Screening crystals that contain lead for a target effective hole mass

We sought, among 10 crystals that contain lead, a crystal with an effective hole mass of 1.925 mₑ to within 0.100 mₑ. Candidates were calculated one after another with LDA using SIESTA. Structural relaxation had been carried out beforehand using PBE+D3(BJ).

The band gap of each candidate, known from earlier calculations, is listed in the following table.

```
candidate            band gap (eV)
Si2GePb3Cl18 (R32)           2.062
MgPbO2 (Amm2)                0.661
SnPbP2 (R3m)                 0.352
Nb2PbAs2O9 (I4/mmm)          1.154
PbO (Pmn2_1)                 1.625
SiPbN2 (P3m1)                0.782
Nb2PbSb2O9 (I4/mmm)          1.085
SiGe2Pb3Cl18 (R32)           1.979
Nb2PbBi2O9 (I4/mmm)          1.207
MgPbSeS (P3m1)               0.325
```

For crystals that contain lead, earlier results indicate that the effective hole mass is mostly larger where the band gap is larger. The search made use of this relation.

The calculation for SnPbP2, taken first, gives 0.384 mₑ.

With the value below the target, the search moved to Nb2PbAs2O9, a crystal with a larger band gap (1.154 eV), which gives 1.932 mₑ.

This crystal thus satisfies the target of 1.925 mₑ within the tolerance and is the one sought.